### Which of the crystals that contain oxygen has the wanted mean nearest-neighbour distance

Target: a mean nearest-neighbour distance of 2.417 Å, within 0.040 Å, among 14 crystals that contain oxygen. Candidates are computed in turn with rVV10 in the unnamed code.

Below, the mean atomic mass of each candidate, known in advance.

```
candidate     structure  mean atomic mass (u)
TaFePb2O6          Pmm2                    75
MgGe3O4            Amm2                    38
CO2                Pnma                    15
ZnSnO2             Pmma                    54
ZnO              P4/mmm                    41
GeSn3O4            I4mm                    62
FeClO              Pmmn                    36
H17C20N2ClO4         P1                     9
Pt2SeSO2             Pm                    89
SnSO4              Pnma                    36
H5SeC9ClO           P-1                    14
CdO           rock salt                    64
ZnWO4              P2/c                    52
MoO3             P2_1/m                    36
```

For crystals that contain oxygen, earlier results suggest that the mean nearest-neighbour distance is mostly larger where the mean atomic mass is higher, so the choice follows the mean atomic mass.

First up is GeSn3O4, at 2.174 Å. Since the result falls short of the target, the next candidate is chosen with a higher mean atomic mass. This is CdO, with a mean atomic mass of 64 u, and its calculation yields 2.390 Å. With this result the search has found its crystal, after two runs.